Finding a crystal with a chosen electronic permittivity among crystals that contain titanium

This search goes through 12 crystals that contain titanium to find one with an electronic permittivity of 8.022 within 0.100. The calculations use LDA in VASP 6.6.1, one crystal at a time. The following table lists the minimum direct gap of each candidate, taken from earlier calculations.

```
candidate              minimum direct gap (eV)
BaTiO3 (R3m)                             2.300
Sr2ZrTiO6 (Fm-3m)                        2.398
BaSrTiSnO6 (F-43m)                       3.196
TiO2 (Pbcn)                              2.681
ZrTiSn2O6 (P4mm)                         1.544
MgTiO3 (P4mm)                            3.076
ZrTiPb2O6 (I4mm)                         2.460
HfTiO4 (I-4m2)                           2.505
BaSrTi2O6 (Fm-3m)                        1.760
TiPtGe (half-Heusler)                    1.810
ZrTi3O8 (P2/m)                           2.002
MgTiO3 (R-3)                             3.613
```

Earlier results for crystals that contain titanium show that those with a larger minimum direct gap mostly have a lower electronic permittivity. This guides the choice of the next candidate.

The first candidate is HfTiO4, and its electronic permittivity comes out as 5.438. Since the value is too low, the next candidate is ZrTi3O8, with a smaller minimum direct gap of 2.002 eV. Its result is 7.251. A straight line through the last two results places the target at a minimum direct gap of about 1.788 eV. The closest remaining candidate is TiPtGe (1.810 eV), which gives 19.202. The search ends here without a match. Based on the results so far and the rule that guided the search, the wanted crystal should have a minimum direct gap between 1.810 eV and 2.002 eV, but none of the untried candidates falls in that range. The closest result came from ZrTi3O8, at 7.251.